### Finding the biaxial strain in the (100) plane that gives ZrHfGe2O8 (I-4) a chosen mean nearest-neighbour distance

For ZrHfGe2O8 (I-4), we search for the biaxial strain in the (100) plane that brings the mean nearest-neighbour distance to 1.8581 Å, allowing a deviation of 0.0004 Å. All runs use PBE in GPAW. Only the following settings are available for runs: -1, 0, +1 and +2 %.

Starting at 0 %, we find 1.8617 Å. The value so far is too high. Since stretching a crystal usually moves its atoms apart, the next setting should be -1 %. The run at -1 % gives 1.8580 Å. That is within the tolerance, and the search is complete. Interpolated between the runs, the value would equal 1.8581 Å at roughly -0.97 %.